### Films with (001) faces that contain oxygen screened for a target electron affinity

Which of 13 films with (001) faces that contain oxygen has an electron affinity of 4.32 eV, within 0.10 eV? To answer this, the electron affinity was calculated for one candidate at a time with PBEsol in VASP. Earlier calculations provide the band gap of each candidate, as given in the table below.

| candidate | crystal structure | film | band gap (eV) |
|---|---|---|---|
| ZnSb2O6(001) | P4_2/mnm | 18.7 Å | 0.687 |
| ZrHfO4(001) | – | 8 Å, O at the surface | 3.371 |
| TiGeO4(001) | P2_1/c | 7.4 Å | 1.867 |
| BaCeO3(001) | Pnma | 6.2 Å | 2.079 |
| NaTaO3(001) | Pnma | 10.9 Å | 2.921 |
| WPbO4(001) | I4_1/a | 11.9 Å | 2.916 |
| Ti3Se2O4(001) | – | 7 Å, Se at the surface | 0.617 |
| CaTiO3(001) | Pnma | 10.7 Å | 2.713 |
| Sb2O3(001) | Pccn | 10.8 Å | 1.875 |
| CsSbO2(001) | C2/c | 9.4 Å | 2.363 |
| TiSiO4(001) | P2/c | 6.7 Å | 1.700 |
| HfO2(001) | I4_1/amd | 13.1 Å | 3.512 |
| CdSnO3(001) | Pnma | 8.2 Å | 0.755 |

For films with (001) faces that contain oxygen, earlier results indicate that the electron affinity is mostly smaller where the band gap is larger. This relation was used to choose candidates.

The search opens with BaCeO3(001), whose electron affinity comes out at 2.76 eV. Since the value falls short, a candidate with a smaller band gap comes next. That is CdSnO3(001) (0.755 eV), which gives 5.89 eV. From a straight line through the two most recent results, the target corresponds to a band gap of roughly 1.419 eV. The nearest remaining candidate, TiSiO4(001) (1.700 eV), gives 4.30 eV. This crystal is therefore the one sought, and the search ends here.